### Share of N replaced by C needed for the target density of states near the Fermi level of TaN (WC type)

This report tracks a search for the share of N replaced by C that brings the density of states near the Fermi level of TaN (WC type) to 0.1 states/eV per atom within 0.1 states/eV per atom, using LDA (VWN) in FLEUR. Structures come from an earlier relaxation with r2SCAN. Calculations can be run at 0, 33.3, 66.7 and 100 % and at no other settings.

Run 1 at 66.7 % gives 0.6 states/eV per atom. The value is too high. With one run the direction is unknown, so we try 0 %, which gives 0.1 states/eV per atom. The target, 0.1 states/eV per atom, is met within tolerance. Search complete.